## Al6NiRh3Ru2 (Pmmm): choosing the share of Ru replaced by Ir to reach a target lattice parameter b

Using r2SCAN in the unnamed code, we look for the share of Ru replaced by Ir at which the lattice parameter b of Al6NiRh3Ru2 (Pmmm) equals 4.1826 Å to within 0.0020 Å. The choice is limited to 0, 25, 50, 75 and 100 %. Runs at other settings are not possible.

The search begins at 25 %, with a result of 4.1572 Å. Since the result is too low and the direction is not yet known, a second run follows at 50 %, giving 4.1690 Å. A straight line through the last two runs reaches the target at about 79 %. The nearest available setting is 75 %, which gives 4.1825 Å. This meets the target of 4.1826 Å within the tolerance, so no further runs are needed.